The question is which biaxial strain in the (001) plane brings the net spin moment per atom of MnMoAs2Cl2 (Cm) to 0.355 μB, within 0.006 μB. It is answered with rev-vdW-DF2 in VASP. The data set covers 0, +0.8, +1.6 and +2.4 % and no other settings.

The search begins at +2.4 %, with a result of 0.286 μB. The first result, from an end setting, was too low. Settings on one side are all that is left. We try +1.6 % next. The result is 0.358 μB. The result is within the tolerance, so no further run is needed.